The goal is to find the biaxial strain in the (100) plane at which the volume per atom for Al2Cu2TeS3 (C2) comes to 19.869 Å³, within 0.020 Å³. I ran LDA calculations in SIESTA at several settings. We can only run at 0, +0.75, +1.5 and +2.25 %, which means the closest match among those is the best we can report.

I started at 0 % and got 19.610 Å³. The value so far is too low. Since stretching a crystal usually gives it more volume, the next setting to try is +0.75 %, which gave 19.716 Å³. From the last two runs, a linear estimate gives about +1.83 %. The next run is at +1.5 %, the closest setting available, and it gives 19.815 Å³. The linear estimate from the last two runs is about +1.91 %. I used the nearest available setting, +2.25 %, and got 19.909 Å³. No setting hits the target here. +1.5 % and +2.25 % are neighbours, and 19.869 Å³ lies between their results, but neither lands within the tolerance. The closest is +2.25 %, with 19.909 Å³. A straight line between the two results reaches 19.869 Å³ at about +1.93 %.